Objective: a density of states near the Fermi level of 1.07 states/eV per atom ± 0.02 states/eV per atom among 11 crystals that contain selenium. Method: PBE in PySCF, one candidate per run. Structures used here come from an earlier relaxation with PBEsol.

The table below gives the mean atomic mass of every candidate, known in advance.

| candidate | structure | mean atomic mass (u) |
|---|---|---|
| CuSbSe2 | P3m1 | 86 |
| Cu4Te3Se | P-6m2 | 89 |
| ZnPd5Se | P4/mmm | 97 |
| AuSe | C2/m | 138 |
| Mn4Te3Se | P-6m2 | 85 |
| CdPd5Se | P4/mmm | 103 |
| Cd2TeSe | P4/mmm | 108 |
| CdPbSe2 | P4/mmm | 119 |
| Hg2TeSe | P4/mmm | 152 |
| CaPd5Se | P4/mmm | 93 |
| FeNiSe2 | P-3m1 | 68 |

Earlier results for crystals that contain selenium show that those with a higher mean atomic mass mostly have a lower density of states near the Fermi level. This guides the choice of candidates.

Starting with CdPd5Se, the calculated density of states near the Fermi level is 0.28 states/eV per atom. Too low. Moving to a lower mean atomic mass, Mn4Te3Se (85 u) is calculated and yields 0.65 states/eV per atom. The result is too low. FeNiSe2, with a lower mean atomic mass (68 u), follows and gives 1.07 states/eV per atom. The search ends here with this crystal. Total: three runs.